Which of these 16 crystals of space group Fmmm has a mean nearest-neighbour distance of 2.914 Å? We accept anything within 0.030 Å and check candidates one by one with PBE calculations in GPAW 26.7.0. The table below gives the mean atomic mass of each candidate, which we know in advance.

```
candidate   mean atomic mass (u)
InTlAsCl                     107
AlCuPt                        95
Ga2TeSe                       87
MnCoB                         42
CoRuB                         57
InTlAsI                      130
Ti6TaNbSi8                    49
GaTlTeSe                     120
InTlAsBr                     119
AlInCu                        68
TaW2Si6                       80
CsSnPbF5                      69
CoPdB                         59
ZrMoSi                        72
TiTa2Al9                      54
Ti2VSi6                       35
```

We can use a trend from earlier results: among crystals of space group Fmmm, the mean atomic mass and the mean nearest-neighbour distance mostly rise together. So when the mean nearest-neighbour distance should be larger, we pick a candidate whose mean atomic mass is higher.

We begin with Ga2TeSe. The calculation gives 2.724 Å. With the value below the target, InTlAsCl is tried next for its higher mean atomic mass of 107 u. The result is 2.847 Å. The linear estimate from the last two results is a mean atomic mass of about 118 u. We take InTlAsBr (119 u), the closest one left, and get 2.902 Å. This is the crystal we were looking for, so the search ends here.